Using the unnamed code with LDA, a series of runs for LiAg7 (Fm-3m) was made to locate the strain along [110] under uniaxial stress that gives a density of 10.076 g/cm³ to within 0.005 g/cm³. Runs are restricted to -1.6, -0.8, 0, +0.8 and +1.6 %.

A value of 10.025 g/cm³ is obtained in the first run, at +0.8 %. So far the result is too low, and stretching a crystal usually lowers its density. The search therefore moves to -0.8 %, where the value is 10.079 g/cm³. Since this is within the tolerance, no further runs are needed, and the search is complete after two runs.